Our aim is a volume per atom of 13.18 Å³ for HfNbCo4Si4 (Cmmm), within 0.02 Å³. The setting to vary is the biaxial strain in the (010) plane, and each run is a PBE calculation in GPAW 26.7.0. Runs can be done at 0, +0.8, +1.6 and +2.4 %, but not at any setting in between or beyond.

Our starting point is +0.8 %, which gives 13.31 Å³.

So far the value is too high. Since stretching a crystal usually gives it more volume, the next setting to try is 0 %, which gives 13.18 Å³. This lies within the tolerance, and we stop here after two runs.